Using VASP 6.6.1 with HSE03, the ionisation energy is calculated for one candidate at a time, to find which of 15 films with (11-20) faces has a value of 5.45 eV, within 0.04 eV. Before these calculations, the crystal structures were relaxed with r2SCAN, which is another method.

The band gap of each candidate is already known from earlier calculations and is listed in the table below.

```
candidate	crystal structure	film	band gap (eV)
Cd2PCl(11-20)	P3m1	8.6 Å	1.461
CdHgSeS(11-20)	R3m	6.4 Å	1.782
Ge4SnTe4Se(11-20)	R3m	6.3 Å	0.908
InSb(11-20)	wurtzite	9.2 Å	1.463
SnPb4TeS4(11-20)	R3m	4.2 Å	1.747
Cd2HgTeS2(11-20)	P3m1	6.4 Å	1.952
AlGaIn3P5(11-20)	R3m	8.1 Å	1.900
AlGaPN(11-20)	P3m1	7.0 Å	1.878
Hg2TeSe(11-20)	R3m	6.9 Å	1.170
SnPb4Te3S2(11-20)	R-3m	4.4 Å	1.643
ScCuTe2(11-20)	P3m1	8.5 Å	1.600
ZnHgTeSe(11-20)	P3m1	12.9 Å	1.260
Al2In3As5(11-20)	R3m	4.2 Å	2.209
MgZnO2(11-20)	R3m	6.5 Å	3.272
Ga5Sb2As2P(11-20)	R3m	4.1 Å	1.826
```

Earlier results for films with (11-20) faces show that those with a larger band gap mostly also have a higher ionisation energy. This was used to guide the choice of candidates.

1. For the first candidate, Ge4SnTe4Se(11-20), the calculated ionisation energy is 5.17 eV.
2. The result lies below the target, so ZnHgTeSe(11-20) is tried next, as its band gap is larger (1.260 eV). It gives 5.70 eV.
3. The last two results give a straight line. The target lies at a band gap of about 1.094 eV. Of the candidates left, Hg2TeSe(11-20) is closest (1.170 eV). It gives 5.45 eV.

This result is close enough to the target of 5.45 eV, so the search ends with this crystal after three runs.